## GeSn3O8 (Pmmm): finding the shear strain between [001] and [010] that gives a target effective hole mass

The aim is to find the shear strain between [001] and [010] at which the effective hole mass of GeSn3O8 (Pmmm) reaches 2.123 mₑ, within 0.002 mₑ. Calculations with mBJ in VASP 6.6.1 are used to answer this. Structural relaxation was carried out in advance with PBE, and the values were calculated for those structures. Only the settings 0, +0.75, +1.5 and +2.25 % were available for the runs.

A first calculation at 0 % returns 2.120 mₑ. The opening run sat at one end of the available settings, and the value it produced was too low. The remaining candidates all lie on one side, so +0.75 % comes next. Its result is 2.124 mₑ. This meets the target of 2.123 mₑ within the tolerance, so the search stops after two runs.